### Which of the crystals that contain hafnium has the desired density?

Here, 13 crystals that contain hafnium are candidates for a density of 5.5 g/cm³, with a tolerance of 0.2 g/cm³. Their densities are calculated singly with PBEsol, run in GPAW 26.7.0, until one fits. Each candidate's mean atomic mass is known from the outset and appears in the table below.

| candidate | structure | mean atomic mass (u) |
|---|---|---|
| Mg4HfSnO8 | P2/m | 37.3 |
| ZrHfS4 | P2_1/c | 66.3 |
| Y4Hf2TiSnO14 | C2/m | 50.1 |
| HfMoN2 | P4/mmm | 75.6 |
| Sr2HfTiO6 | Fm-3m | 49.8 |
| BaSrHfTiO6 | Pmmm | 54.7 |
| BaLu2Hf | P-6m2 | 166.4 |
| HfGeO4 | Amm2 | 52.5 |
| HfSiGeN4 | Cm | 47.9 |
| Hf3NbO8 | P-4m2 | 63.0 |
| HfNb3Si2Ge2 | Pm | 82.3 |
| HfNiBi2O6 | R3 | 75.1 |
| HfGeSn2O8 | Immm | 51.4 |

Among crystals that contain hafnium, previous calculations indicate that a higher mean atomic mass usually goes with a higher density. This trend informs which candidate to examine next.

Calculated first, HfMoN2 has a density of 11.8 g/cm³. Since the value is too high, the next candidate should have a lower mean atomic mass. Mg4HfSnO8, with 37.3 u, gives 5.5 g/cm³. This crystal is therefore the one sought, and the search ends here.